To find a crystal with a volume per atom of 21.9 Å³ (tolerance 0.7 Å³) among 10 crystals of space group Pm, we calculated candidates individually with r2SCAN in VASP.

Already known for all candidates, the mean atomic mass is shown below.

| candidate | mean atomic mass (u) |
|---|---|
| Ti2WSiO8 | 36 |
| MgZn5TeSe3S2 | 65 |
| HfV2NiSi4 | 56 |
| NiPdSiGe | 66 |
| AlGaTl4Sb6 | 137 |
| Hf5Pt3Si8 | 106 |
| Ge2Sn6Te2Se5S | 96 |
| NiAg2Sn | 98 |
| Sc2ZnSnN4 | 41 |
| Al2Ga2In2Sb5As | 92 |

The choice of the next candidate was based on earlier results for crystals of space group Pm, in which a higher mean atomic mass mostly accompanies a larger volume per atom. The first candidate, AlGaTl4Sb6, gives a volume per atom of 34.5 Å³. Next, Al2Ga2In2Sb5As was chosen for its lower mean atomic mass of 92 u, since the previous value was too high. It yields 30.0 Å³. Being too high, the value calls for a lower mean atomic mass. For HfV2NiSi4, with 56 u, the result is 13.7 Å³. Following the linear estimate of about 74 u for the mean atomic mass, the next candidate was NiPdSiGe (66 u), which yields 14.1 Å³. With the results in hand and the search rule applied, the wanted crystal is expected to have a mean atomic mass between 66 u and 92 u. Among the candidates not yet tried, none lies in that range, and the search therefore ends here. The closest value was found for NiPdSiGe, namely 14.1 Å³.